The question here is which of 16 crystals that contain zinc has a minimum direct gap of 1.61 eV, within 0.10 eV. The minimum direct gap was calculated with HSE06+D3(BJ) in VASP 6.6.1, for one candidate at a time. The geometries entering these calculations come from a prior relaxation with PBEsol.

We list below the mean atomic mass of all candidates, which is known beforehand.

```
candidate	structure	mean atomic mass (u)
Zn5PbS6	P3m1	60.5
ZnSnAs2	I-42d	83.5
ZnIn2Se4	I-4	87.3
CdZnS2	P3m1	60.5
ZnCu2SiTe4	I-42m	91.4
ZnHgO2	P3m1	74.5
ZnO	wurtzite	40.7
Zn4Te3Se	P3m1	90.4
ZnSe	wurtzite	72.2
MgZnO2	R-3m	30.4
ZnSnSb2	I-42d	106.9
ZnCd4Se2S3	Imm2	76.9
ZnS	zinc blende	48.7
MgZn5S6	P3m1	45.3
Zn2TeSe	Pmn2_1	84.3
MgZnCd2O4	Amm2	47.3
```

Among crystals that contain zinc, a higher mean atomic mass mostly goes with a smaller minimum direct gap, according to earlier results. This guides which candidate to try next. The search begins with Zn2TeSe. Its minimum direct gap is 1.87 eV. This is too high, so the next candidate should have a higher mean atomic mass. We chose Zn4Te3Se, with a mean atomic mass of 90.4 u, which gives 1.65 eV. Zn4Te3Se meets the target with 1.65 eV, after two runs.